### Selecting one of the films that contain selenium by its electron affinity

Aim: to find which of 12 films that contain selenium has an electron affinity of 4.4 eV, within 0.1 eV. The electron affinity is calculated with PBE+D4 in VASP, one candidate at a time. The crystal structures had been relaxed beforehand with PBEsol. The candidates and their band gap, as obtained in earlier calculations, are set out below.

```
candidate,crystal structure,film,band gap (eV)
Cd2SeS(11-20),R3m,4.2 Å,2.027
Bi2SeO2(101),I4/mmm,11.1 Å,1.372
Mg5Zn10Te9Se6(100),–,"11 Å, Se at the surface",1.611
Hg2TeSe(110),Pmc2_1,7.7 Å,0.639
MgCdSeS(11-20),R3m,8.3 Å,2.253
ZnSe(110),zinc blende,6.0 Å,1.993
K3Ca3Se2C3O7F3(11-20),–,"8 Å, Se at the surface",2.797
BiSeCl(001),Pnma,7.5 Å,1.835
CdSe(110),zinc blende,12.9 Å,1.203
BiSb3Te5Se(010),Cm,8.5 Å,0.776
Ga2Se3(0001),P6_122,16.0 Å,0.979
ZnHgSe2(10-10),P6_3mc,10.8 Å,0.557
```

Earlier work on films that contain selenium shows that a larger band gap is mostly found together with a smaller electron affinity, and this is used to direct the search.

The first candidate is Mg5Zn10Te9Se6(100), and its electron affinity comes out at 3.8 eV.

Since the value lies below the target, Ga2Se3(0001) is chosen for its smaller band gap of 0.979 eV. Its result is 4.8 eV.

Joining the two latest results by a straight line places the target near a band gap of 1.232 eV. CdSe(110), with 1.203 eV, is the nearest remaining candidate and yields 4.5 eV.

The search stops at CdSe(110), whose result of 4.5 eV meets the target. Total: three runs.